**Determination of the biaxial strain in the (0001) plane at which CoCuAg2 (P-6m2) attains a specified density**

At which biaxial strain in the (0001) plane does the density of CoCuAg2 (P-6m2) come to 9.541 g/cm³, to within 0.008 g/cm³? This is answered here by PBE calculations using Quantum ESPRESSO. No settings other than -0.5, 0, +0.5 and +1 % are available for runs.

The search is begun at 0 %, where 9.493 g/cm³ is found. The current value being too low, the next setting is taken on the side indicated by the fact that stretching a crystal usually lowers its density. At −0.5 %, 9.545 g/cm³ is found. Agreement with the target within the tolerance is reached, and the search is closed, two runs having been made. Interpolation between the calculated points places exactly 9.541 g/cm³ at roughly −0.462 %.